A crystal with an effective electron mass of 0.10 mₑ (tolerance 0.02 mₑ) is sought among 10 crystals of space group R3m that contain arsenic. Each candidate is calculated in turn, using PBE in VASP.

The table below lists the band gap for each candidate, as obtained in earlier calculations.

| candidate | band gap (eV) |
|---|---|
| Tl3AsS3 | 1.219 |
| AlAuAsCl | 0.897 |
| LiGaAsI | 0.681 |
| AlAuAsBr | 0.874 |
| AlAuAsI | 0.875 |
| Al3InAs4 | 0.772 |
| AlAsO3 | 3.799 |
| Al3Ga2As5 | 0.861 |
| Al3GaInAs5 | 0.333 |
| Al7Sb3As4 | 0.474 |

Among crystals of space group R3m that contain arsenic, earlier results indicate that a larger band gap mostly goes with a larger effective electron mass. The choice of candidates was guided by this.

1. For LiGaAsI, taken first, the effective electron mass is found to be 0.07 mₑ.
2. This is too low, so a crystal with a larger band gap is taken next: Al3InAs4, with 0.772 eV. It gives 0.07 mₑ.
3. Since the result is too low, AlAuAsCl follows, its band gap being larger at 0.897 eV. It gives 0.23 mₑ.
4. This is too high, so a crystal with a smaller band gap is taken next: Al3Ga2As5, with 0.861 eV. It gives 0.06 mₑ.
5. To raise the value, AlAuAsI is calculated (band gap 0.875 eV, larger): 0.11 mₑ.

This result meets the target of 0.10 mₑ, so the crystal sought has been found, after five runs.